## Searching crystals of space group P3m1 for a given mean nearest-neighbour distance

Problem: which of the 10 crystals of space group P3m1 has a mean nearest-neighbour distance of 2.1871 Å, to within 0.0300 Å? The mean nearest-neighbour distance is calculated with PBEsol in VASP, one candidate at a time.

The mean atomic mass, already known for each candidate, is listed below.

| candidate | mean atomic mass (u) |
|---|---|
| Al4AsP3 | 34.5 |
| InAgAu2 | 154.2 |
| HfTaNbN3 | 82.4 |
| AlWCN | 59.2 |
| GaInBN3 | 39.6 |
| MgCd3TeSe3 | 90.8 |
| Be3HgSeS3 | 50.3 |
| AlIn2SbP2 | 73.4 |
| ZnCd2Te2Se | 104.1 |
| HfSiSnC | 84.3 |

Among crystals of space group P3m1, a higher mean atomic mass has mostly gone with a larger mean nearest-neighbour distance in earlier results, and we use this to choose.

Starting with GaInBN3, the calculated mean nearest-neighbour distance is 1.7725 Å.

The value is too low. Moving to a higher mean atomic mass, HfTaNbN3 (82.4 u) gives 2.1963 Å.

That is close enough to the target, so this crystal is the answer.